The question here is which strain along [100] under uniaxial stress brings the transverse strain of CeAlGe (I4_1md) to −0.720 %, within 0.090 %. I ran PBEsol in GPAW 26.7.0 to find it. The available runs cover -3, -1.5, +1.5 and +3 % and nothing in between.

At −3 % the result is 0.960 %. With the value too high, I used what is known from physics: a crystal that is stretched in one direction usually shrinks across it. That pointed me to +1.5 %, and the run gave −0.458 %. A straight line through the last two runs reaches the target at about +2.3 %. The nearest setting available is +3 %, which gives −0.894 %. No available setting hits the target of −0.720 % within the tolerance. It lies between the results of +1.5 % and +3 %, which are next to each other. Of these two, +3 % comes closest, giving −0.894 %. By a straight line between them, the target would be reached at about +2.4 %.